SrO (rock salt): matching a target isotopically pure lattice thermal conductivity at 300 K by adjusting the pressure

This search asks which pressure gives SrO (rock salt) an isotopically pure lattice thermal conductivity at 300 K of 32.48 W/(m K), within 0.60 W/(m K). The calculations are done with PBEsol in VASP. Runs can be done at 0, 4, 8, 12 and 16 GPa, but not at any setting in between or beyond.

Our starting point is 0 GPa, which gives 12.45 W/(m K). The value from the first run, taken at one end of the settings, is too low. Settings on one side are all that is left to try. Next comes 4 GPa, giving 20.10 W/(m K). A linear estimate from the last two runs points to about 10.5 GPa. We use 12 GPa, the nearest setting we can run, and obtain 32.40 W/(m K). That meets the target of 32.48 W/(m K). The search is complete after three runs.